The task is to find which of 14 crystals of four elements has a longitudinal speed of sound of 7.81 km/s, within 0.20 km/s. Single-candidate runs with MACE-MPA-0 in MACE are used. Earlier calculations give the following values of the volume per atom for the candidates.

```json
[
  {"candidate": "ZrHfCo4Si4 (C2/m)", "volume per atom (Å³)": 13.53},
  {"candidate": "Mg2Zn2CdS5 (R3m)", "volume per atom (Å³)": 22.58},
  {"candidate": "MgZrB2O6 (R-3)", "volume per atom (Å³)": 10.30},
  {"candidate": "Cd2Co3Ni3C2 (P4mm)", "volume per atom (Å³)": 11.38},
  {"candidate": "Ti2SnPbO6 (P4mm)", "volume per atom (Å³)": 14.56},
  {"candidate": "InAgSnO4 (Pmc2_1)", "volume per atom (Å³)": 13.60},
  {"candidate": "Mg3Zn4CdS8 (Pm)", "volume per atom (Å³)": 22.02},
  {"candidate": "LuAl2InO6 (R3)", "volume per atom (Å³)": 10.52},
  {"candidate": "YAl3PN3 (Cm)", "volume per atom (Å³)": 14.10},
  {"candidate": "LuY3Zr4Hf8 (P-6m2)", "volume per atom (Å³)": 24.53},
  {"candidate": "Al3Ga2As3P2 (Cm)", "volume per atom (Å³)": 22.33},
  {"candidate": "HfTaNb2Si8 (Imm2)", "volume per atom (Å³)": 15.16},
  {"candidate": "BaPbSO2 (P4/mmm)", "volume per atom (Å³)": 20.47},
  {"candidate": "Nb2MoCN2 (P-6m2)", "volume per atom (Å³)": 10.87}
]
```

For crystals of four elements, earlier results indicate that the longitudinal speed of sound is mostly lower when the volume per atom is larger. This is used to select candidates. The search begins with Mg2Zn2CdS5, for which the calculated longitudinal speed of sound is 5.14 km/s. The value is below the target. The next candidate, InAgSnO4, has a smaller volume per atom (13.60 Å³) and gives 4.18 km/s. With InAgSnO4, the result moved away from the target instead of toward it. The volume per atom alone does not decide, and the search is continued. Since the result falls short of the target, the search turns to LuAl2InO6, whose volume per atom is smaller, at 10.52 Å³. Its result is 6.28 km/s. Too low. Moving to a smaller volume per atom, MgZrB2O6 (10.30 Å³) is calculated next and gives 7.78 km/s. This is within the tolerance of the target, so this crystal is the one sought.